### Which strain along [0001] under uniaxial stress yields the wanted mean nearest-neighbour distance for Al4C3 (R-3m)

The mean nearest-neighbour distance of Al4C3 (R-3m) should come to 1.977 Å, within 0.001 Å. The strain along [0001] under uniaxial stress that achieves this is sought with PET-MAD-S 1.6 in UPET. The available settings are 0, +0.8, +1.6 and +2.4 %, and nothing in between can be run.

The first run, at +2.4 %, gives 1.984 Å. So far the result is too high, and stretching a crystal usually moves its atoms apart. That points to +0.8 %, which gives 1.971 Å. From the last two runs, a linear estimate gives roughly +1.54 %. +1.6 % is the nearest setting on offer, and it yields 1.978 Å. This lies within the tolerance. Done in three runs.

The table gives every run, in order of execution.

```
strain (%)  mean nearest-neighbour distance (Å)
2.4                                       1.984
0.8                                       1.971
1.6                                       1.978
```